The biaxial strain in the (001) plane at which the volume per atom of CaZnO2 (Pmmn) reaches 11.74 Å³, within 0.04 Å³, is sought. It is determined by calculations with rigid-ion Morse in LAMMPS 22 Jul 2025. No settings other than -2.4, -1.2, 0, +1.2 and +2.4 % are available for runs.

Starting at -1.2 %, the calculation yields 11.22 Å³. The current value being too low, the next setting is taken on the side indicated by the fact that stretching a crystal usually gives it more volume. At +1.2 %, 11.61 Å³ is found. From a straight line through the two latest points, the target is expected at about +2.0 %. A run at +2.4 %, the nearest possible setting, gives 11.81 Å³. No available setting gives a result within the tolerance. The target of 11.74 Å³ lies between the results for +1.2 % and +2.4 %, which are neighbouring settings, but neither result is close enough. The closest is obtained at +2.4 %, with 11.81 Å³. A straight line between the two results reaches the target at about +2.0 %.